Suppose we want the mean nearest-neighbour distance of GaCuCl4 (Cmmm) to be 2.3972 Å, within 0.0040 Å. At which pressure does this happen? We find out through calculations with rev-vdW-DF2, run in CP2K 2026.2. Only 0, 2, 4, 6 and 8 GPa are available as settings for the runs, and any answer must be chosen from among them.

Our first calculation, at 0 GPa, yields 2.4196 Å.

With a value that is too high, we can use what physics tells us to pick the next setting. In this case pressure usually brings the atoms closer together, which points toward 2 GPa, and that setting gives 2.3973 Å.

This is close enough to 2.3972 Å to count as a match, so no further runs are needed. In total we made two runs.